For Ti2V2Si3Ge (Pmm2), which strain along [001] under uniaxial stress brings the mean nearest-neighbour distance to 2.508 Å, within 0.002 Å? Each trial is a PBE calculation in CP2K. The available settings are -3, -1.5, 0, +1.5 and +3 %. There are no runs at any other setting.

First run, at 0 %: 2.517 Å.

The value so far is too high. Since stretching a crystal usually moves its atoms apart, the next setting to try is -1.5 %, on the side that this points to. It gives 2.507 Å.

That meets the target of 2.508 Å within the tolerance, which ends the search.